For Zr3Hf2Ti2N7 (C2/m), the strain along [001] under uniaxial stress was varied to bring the density to 8.70 g/cm³, within 0.01 g/cm³. Each run was a SevenNet-0 calculation in SevenNet. Runs were possible only at the settings -3, -2, -1 and 0 %, so the calculations were limited to these values.

I started at 0 %, which gave 8.59 g/cm³. At this point the value was too low. From physics, stretching a crystal usually lowers its density. Following this, -1 % was run next and gave 8.62 g/cm³. A linear estimate based on the last two runs gave about -3.7 %. The run at the nearest available setting, -3 %, gave 8.70 g/cm³. Since this lay within the tolerance, no further runs were needed, and three runs had been made in total.